### Tuning the minimum optical phonon frequency of Ni3Ge (Cu3Au type) through the pressure

To find the pressure at which Ni3Ge (Cu3Au type) attains a minimum optical phonon frequency of 173 cm⁻¹, within 2 cm⁻¹, we performed a series of r2SCAN calculations with the unnamed plane-wave code. Since runs are possible only at 0, 4, 8 and 12 GPa, the answer is restricted to these values.

The search started from 0 GPa, which gives a value of 170 cm⁻¹. The opening run used an extreme setting and fell short of the target. This left settings on only one side to test, so 8 GPa was tried next and yielded 185 cm⁻¹. Since the target falls between the values obtained at 0 GPa and 8 GPa, we chose 4 GPa, which lies between them, and obtained 178 cm⁻¹. Between the neighbouring settings 0 GPa and 4 GPa the result passes the target of 173 cm⁻¹, yet neither setting gives a value within the tolerance, so the search concluded without a match. The nearer result belongs to 0 GPa (170 cm⁻¹), and interpolating linearly suggests the target would be met at about 1.5 GPa.